**Search among crystals of space group P1 for a specified transverse speed of sound**

To find which of 12 crystals of space group P1 reaches a transverse speed of sound of 2.5 km/s (within 0.1 km/s), candidates were run one by one with MACE-MPA-0 in MACE. Earlier calculations give the mean nearest-neighbour distance for every candidate, as listed below.

```
candidate       mean nearest-neighbour distance (Å)
Si3SnO8                                       1.658
YAl6InO12                                     1.838
Mg4Se3S5                                      2.352
GaBiSb2Se6                                    2.545
Zr3HfTe2S2O4                                  2.298
SiGe3Sn4N8                                    1.897
Na10In2Se3S5                                  2.682
ZrHf2SnO8                                     2.061
ScTiInSiO7                                    1.798
ZrHfV2S8                                      2.442
Na2Ga2SiGe3O12                                1.811
Sc3AlGa4O12                                   1.894
```

Earlier results for crystals of space group P1 show that those with a larger mean nearest-neighbour distance mostly have a lower transverse speed of sound. This guides the choice of candidates.

Starting with Na10In2Se3S5 gives a transverse speed of sound of 1.9 km/s. Too low. Moving to a smaller mean nearest-neighbour distance, the next candidate is ZrHfV2S8 (2.442 Å), which gives 2.5 km/s. Target of 2.5 km/s met. This crystal is the one the search was after.